## Finding the pressure that gives SrCd4S5 (R-3m) a chosen lattice parameter a

This section determines the pressure that brings the lattice parameter a of SrCd4S5 (R-3m) to 3.929 Å within 0.005 Å. The calculations use MACE-MPA-0 in MACE. The setting must come from the list 0, 1.5, 3 and 6 GPa, as these are the only values at which a run is possible.

At 0 GPa, the starting point, the calculation yields 3.986 Å. The value so far is too high. Since pressure usually shortens the lattice parameters, the next run moves to 1.5 GPa, which gives 3.957 Å. A linear estimate from the last two runs places the target near 2.9 GPa. We run at 3 GPa, the closest available setting, and obtain 3.932 Å. This meets the target 3.929 Å within the tolerance and ends the search after three runs.